Which of these 12 films with (110) faces that contain zinc has a work function of 4.168 eV, within 0.040 eV? The work function is calculated with PBE in VASP 6.6.1, one candidate at a time.

For each candidate, the mean nearest-neighbour distance is known from earlier calculations:

<table>
<tr><th>candidate</th><th>crystal structure</th><th>film</th><th>mean nearest-neighbour distance (Å)</th></tr>
<tr><td>ZnPt(110)</td><td>P4/mmm</td><td>18.3 Å</td><td>2.677</td></tr>
<tr><td>Nb3ZnNi(110)</td><td>I4mm</td><td>4.7 Å</td><td>2.557</td></tr>
<tr><td>LiZn2Ni3(110)</td><td>–</td><td>12 Å, Li at the surface</td><td>2.477</td></tr>
<tr><td>Zn2Cu5Au3(110)</td><td>–</td><td>10 Å, Zn at the surface</td><td>2.643</td></tr>
<tr><td>ZnNi2Cu(110)</td><td>Heusler</td><td>8.1 Å</td><td>2.459</td></tr>
<tr><td>ZnRuB4(110)</td><td>Pmm2</td><td>4.9 Å</td><td>1.834</td></tr>
<tr><td>TiZn(110)</td><td>CsCl type</td><td>8.8 Å</td><td>2.737</td></tr>
<tr><td>ZnNi(110)</td><td>P4/mmm</td><td>5.8 Å</td><td>2.476</td></tr>
<tr><td>ZnCuSn(110)</td><td>Fmmm</td><td>9.1 Å</td><td>2.586</td></tr>
<tr><td>ZnHgO2(110)</td><td>Cmmm</td><td>12.2 Å</td><td>2.033</td></tr>
<tr><td>LaZn(110)</td><td>CsCl type</td><td>10.6 Å</td><td>3.164</td></tr>
<tr><td>ZrHfZn2(110)</td><td>P4mm</td><td>8.7 Å</td><td>2.783</td></tr>
</table>

In earlier results for films with (110) faces that contain zinc, the ones with a larger mean nearest-neighbour distance mostly had a smaller work function. This serves as a guide for the search.

First up is LiZn2Ni3(110), with a result of 3.768 eV. Too low. Moving to a smaller mean nearest-neighbour distance, the next choice is ZnNi2Cu(110) (2.459 Å), which yields 4.721 eV. That is too high, so the next candidate has a larger mean nearest-neighbour distance: ZnNi(110), with 2.476 Å. It gives 4.515 eV. Here the search comes to an end. Going by the rule that guided it and the results in hand, the crystal being sought would have a mean nearest-neighbour distance between 2.476 Å and 2.477 Å. None of the candidates still untried falls there. For reference, the closest result was 4.515 eV, obtained for ZnNi(110).